The question here is at which share of In replaced by Al the mean nearest-neighbour distance of InAs (zinc blende) reaches 2.578 Å, within 0.010 Å. We answer it with PBE calculations in ABINIT 10.8.3. Runs can only be done at the following settings: 0, 25, 50, 75 and 100 %.

Starting at 100 %, we get 2.481 Å. With the first run at one end of the range and its value too low, the remaining choices all lie on one side. Running 50 % gives 2.541 Å. A straight line through the last two runs reaches the target at about 19 %. The nearest available setting is 25 %, which gives 2.571 Å. This falls inside the tolerance, so the search is finished.